**Change in volume per atom across point defects in crystals that contain molybdenum: locating a target value**

Among 11 point defects in crystals that contain molybdenum, we seek one whose change in volume per atom is -0.826 % within 0.100 %, calculating candidates one by one with PET-OMat-S+D3(BJ) in UPET 0.3.1. Earlier calculations provide the distance to the site's neighbours of all candidates, as summarized below.

| candidate | crystal structure | defect | mean distance to neighbours (Å) |
|---|---|---|---|
| MoSnS4 | P-6m2 | In-doped, cell of 24 atoms | 2.5695 |
| WMo3Se6S2 | Cm | Bi-doped, cell of 24 atoms | 2.7644 |
| WMoSeS3 | P3m1 | Fe-doped, cell of 24 atoms | 2.3121 |
| WMo2Se3S3 | Cm | As-doped, cell of 27 atoms | 2.5675 |
| Mo4TeSeS6 | Pm | Bi-doped, cell of 24 atoms | 2.8476 |
| MoSe2 | P6_3/mmc | Si-doped, cell of 24 atoms | 2.5076 |
| Mo4SeS7 | P3m1 | Re-doped, cell of 48 atoms | 2.4473 |
| Mo4Se5S3 | Pm | 20% As | 2.5696 |
| Mo2TeSe2S | P3m1 | I-doped, +1.5% biaxial strain in the (0001) plane, cell of 24 atoms | 2.7354 |
| WMo3TeS7 | P3m1 | V-doped, cell of 36 atoms | 2.5006 |
| WMoTe2S2 | Cm | Al-doped, cell of 36 atoms | 2.6353 |

Within point defects in crystals that contain molybdenum, those with a larger distance to the site's neighbours have mostly shown a larger change in volume per atom in earlier results, and the selection follows this rule. First, Bi-doped WMo3Se6S2 is calculated, giving a change in volume per atom of 4.861 %. This is too high, so a crystal with a smaller distance to the site's neighbours is next: Re-doped Mo4SeS7, with 2.4473 Å. It gives -0.186 %. Since the result exceeds the target, the next choice is Fe-doped WMoSeS3, whose distance to the site's neighbours of 2.3121 Å is smaller. It yields -1.186 %. The results so far, read with the rule that directed the search, narrow the distance to the site's neighbours of the wanted crystal to the range from 2.3121 Å to 2.4473 Å. No candidate not yet computed falls within it, so the search ends here after three runs. The best approach to the target of -0.826 % was -1.186 %, obtained for Fe-doped WMoSeS3.